**How the pressure controls the mean nearest-neighbour distance of HfWO5 (Pmn2_1)**

Using UPET 0.3.1 and PET-MAD-S 1.6, we look for the pressure at which the calculated mean nearest-neighbour distance of HfWO5 (Pmn2_1) equals 1.8778 Å, allowing a deviation of 0.0010 Å. The calculations in this exercise can only be run at the following settings: 0, 4, 8 and 16 GPa.

A first run at 0 GPa gives a value of 1.8846 Å. Since the value is too high and pressure usually brings the atoms closer together, there is no need to test settings on the other side. The next run, at 4 GPa, produces 1.8775 Å. This lies within the tolerance of the target, so the search ends here. An interpolation between the runs places the exact value of 1.8778 Å at about 3.83 GPa.